The question is at which pressure the elastic constant C11 of Rb (bcc) comes to 19.9 GPa, within 0.6 GPa. It is settled by PBEsol calculations run in VASP. Possible settings: 2, 4, 6 and 8 GPa only.

Run one is at 8 GPa and gives 22.5 GPa. The first run used an extreme setting and gave a value that is too high, so only settings on one side remain. Next is 6 GPa, which gives 20.0 GPa. The search ends with this run, as the result lies within the tolerance.